# Search among crystals of space group P4/mmm for a target Debye temperature

Sought: one of 13 crystals of space group P4/mmm with a Debye temperature of 391.7 K, within 10.0 K. Candidates are calculated one at a time with LDA in GPAW 26.7.0.

Values of the mean nearest-neighbour distance, taken from earlier calculations, are listed for all candidates.

```
candidate  mean nearest-neighbour distance (Å)
Ca2ZrPbO6                                 2.20
ZrHfGe2                                   2.67
VIr                                       2.63
TaPbNO2                                   2.16
ZrVC2                                     2.17
BaTaNO2                                   2.19
Pb2SeS                                    2.97
CaMgSe2                                   2.81
NbRh                                      2.75
VPd                                       2.63
NbRhIr2                                   2.72
Mg3ZnSe4                                  2.64
ZrTaCN                                    2.23
```

Within crystals of space group P4/mmm, earlier results show mean nearest-neighbour distance and Debye temperature mostly moving in opposite directions, a larger mean nearest-neighbour distance with a lower Debye temperature. This guides the search.

BaTaNO2 is calculated first and gives 547.5 K.

This is too high, so the next candidate has a larger mean nearest-neighbour distance: VIr, with 2.63 Å. It gives 428.6 K.

Drawing a straight line through the two most recent results points to a mean nearest-neighbour distance of roughly 2.77 Å. Among the candidates left, NbRh lies closest, at 2.75 Å, and its calculation returned 397.8 K.

The target of 391.7 K is met by NbRh, at 397.8 K, after three runs.